Target maximum gap near the Fermi level within a group of arsenic-doped crystals

Question: which of 12 arsenic-doped crystals has a maximum gap near the Fermi level of 1.636 eV, within 0.100 eV? The maximum gap near the Fermi level is calculated with r2SCAN in VASP, one candidate at a time. The change in volume per atom of each candidate is known from earlier calculations. The table lists them.

\begin{tabular}{lrrr}
\hline
candidate & crystal structure & defect & change in volume (\%) \\
\hline
Cd3Te2Se & P3m1 & As-doped, cell of 36 atoms & -0.318 \\
SnPbTeS & R3m & As-doped, cell of 28 atoms & -1.799 \\
Mg2InSbN4 & Pmn2\_1 & As-doped, cell of 32 atoms & -2.085 \\
SrCaO2 & R-3m & As-doped, cell of 28 atoms & 6.218 \\
Li2Cu2TeSe & P4mm & As-doped, cell of 24 atoms & -2.783 \\
ScPO4 & I4\_1/amd & As-doped, cell of 36 atoms & 1.905 \\
Al2O3 & R-3c & As-doped, cell of 40 atoms & 2.800 \\
Si7Ge & Amm2 & As-doped, cell of 32 atoms & -0.304 \\
Al2Se3 & R3 & As-doped, cell of 40 atoms & 0.020 \\
SiGe & wurtzite & As-doped, cell of 36 atoms & 0.101 \\
AlGa5N6 & R3 & As-doped, cell of 48 atoms & 3.185 \\
Cr2CdSe4 & spinel & As-doped, cell of 28 atoms & -0.175 \\
\hline
\end{tabular}

For arsenic-doped crystals, change in volume per atom and maximum gap near the Fermi level mostly rise together: a larger change in volume per atom, a larger maximum gap near the Fermi level. This guides which candidate comes next. As-doped ScPO4 is calculated first. It gives 5.011 eV. That is too high. So the next candidate has a smaller change in volume per atom: As-doped Li2Cu2TeSe, with -2.783 %. It gives 1.151 eV. A linear estimate from the last two results gives a change in volume per atom of about -2.194 %. The nearest candidate left is As-doped Mg2InSbN4 (-2.085 %). Result: 1.698 eV. This crystal meets the target. Done.